Calculations with LAK in VASP, one candidate at a time, are used to find which of 12 films that contain tin has an ionisation energy of 4.4 eV, allowing 0.1 eV. The structures themselves were not optimized in this step but had already been relaxed with PBEsol. Earlier calculations already provide the band gap of each candidate, listed in the table below.

<table>
<tr><th>candidate</th><th>crystal structure</th><th>film</th><th>band gap (eV)</th></tr>
<tr><td>GeSnTe2(010)</td><td>Cm</td><td>6.4 Å</td><td>0.395</td></tr>
<tr><td>Sn2SeS3(110)</td><td>Imm2</td><td>15.7 Å</td><td>1.001</td></tr>
<tr><td>CdSnO3(001)</td><td>C2/m</td><td>7.0 Å</td><td>1.759</td></tr>
<tr><td>SnS(110)</td><td>rock salt</td><td>8.1 Å</td><td>1.238</td></tr>
<tr><td>MgGe3SnO8(100)</td><td>–</td><td>10 Å, Sn at the surface</td><td>4.000</td></tr>
<tr><td>SnSiO4(010)</td><td>Cmmm</td><td>12.9 Å</td><td>2.207</td></tr>
<tr><td>SnPbSe2(110)</td><td>–</td><td>9 Å, Sn at the surface</td><td>1.196</td></tr>
<tr><td>MgSnN2(11-20)</td><td>P3m1</td><td>5.1 Å</td><td>0.597</td></tr>
<tr><td>Mg2SnO4(010)</td><td>Pbam</td><td>14.7 Å</td><td>3.878</td></tr>
<tr><td>SnF2(111)</td><td>fluorite</td><td>6.7 Å</td><td>4.064</td></tr>
<tr><td>Sn3Te2Se(10-10)</td><td>P-3m1</td><td>15.1 Å</td><td>0.214</td></tr>
<tr><td>Si3Sn(11-20)</td><td>P3m1</td><td>4.0 Å, H-capped</td><td>3.263</td></tr>
</table>

In earlier calculations on films that contain tin, a larger band gap has mostly been accompanied by a higher ionisation energy, which gives the search a sensible direction.

First in line is SnF2(111), with a calculated ionisation energy of 5.6 eV. Being too high, the result points towards a smaller band gap, so SnSiO4(010) is tried next. Its band gap is 2.207 eV, and it yields 7.6 eV. The result for SnSiO4(010) moved away from the target, against the rule of thumb, so the band gap is evidently not all that counts. The search goes on. Since the value is above the target, the search moves to a crystal with a smaller band gap, namely Sn3Te2Se(10-10) (0.214 eV), which gives 4.1 eV. Drawing a straight line through the two latest results suggests a band gap of roughly 0.385 eV. The nearest remaining candidate is GeSnTe2(010), at 0.395 eV, which yields 4.4 eV. This is within the tolerance of the target value, so this crystal is the answer.